Screening crystals that contain yttrium for a target volume per atom

This search examines 11 crystals that contain yttrium for a volume per atom of 11.61 Å³, with a tolerance of 0.50 Å³. Each candidate is calculated individually with AM05, using VASP.

For all candidates, the mean atomic mass is available in advance, as shown below.

```
candidate  structure  mean atomic mass (u)
YV2InO8          I-4                 36.13
Y3GaN4         P-43m                 49.06
YCu5          P6/mmm                 67.77
YNi2P2        I4/mmm                 53.65
YV2GaO8          I-4                 32.38
Y2AlGa3N6         Cm                 41.50
LuYV2O8          I-4                 41.15
YSe        rock salt                 83.94
YN         rock salt                 51.46
YV2AlO8          I-4                 28.81
Lu2Y2O        P4/mmm                108.75
```

Among crystals that contain yttrium, a higher mean atomic mass has in earlier results mostly gone with a larger volume per atom, and the selection is guided accordingly.

The first calculation, for YN, gives 14.32 Å³.

As the result exceeds the target, the next candidate should have a lower mean atomic mass. YV2InO8, at 36.13 u, is chosen and yields 11.38 Å³.

The search among the crystals is therefore complete, with this crystal meeting the target of 11.61 Å³.